Which of 13 crystals of space group P4/mmm that contain oxygen has a longitudinal speed of sound of 5.505 km/s, within 0.100 km/s? To find out, I calculated the longitudinal speed of sound with SevenNet-l3i5 in SevenNet for one candidate after another. Each candidate is listed below with its mean atomic mass, known in advance.

| candidate | mean atomic mass (u) |
|---|---|
| Ba2SrHf3O9 | 69.45 |
| BaTaPO2 | 76.25 |
| K2TaSbO6 | 47.69 |
| Ba3ZrSn2O9 | 58.98 |
| Rb2Hf2O5 | 67.55 |
| Ba3MgP2O | 73.46 |
| Ba2TiNbO6 | 51.14 |
| SrZrAl2O6 | 32.88 |
| Ba2TaCoO6 | 61.05 |
| TiSnPb2O6 | 67.70 |
| Ca2ZnCdO4 | 40.24 |
| TiVPb2O6 | 60.92 |
| Ba2TiCrO6 | 47.05 |

I chose candidates using a trend from earlier results for crystals of space group P4/mmm that contain oxygen. Within this group, a higher mean atomic mass is mostly accompanied by a lower longitudinal speed of sound. First I calculated Ba2TiCrO6 and got 6.590 km/s. The value lies above the target, so I went on to TiVPb2O6, whose mean atomic mass is higher (60.92 u). It gave 5.590 km/s. With this result within the tolerance, the search is over after two runs, and this is the crystal I was after.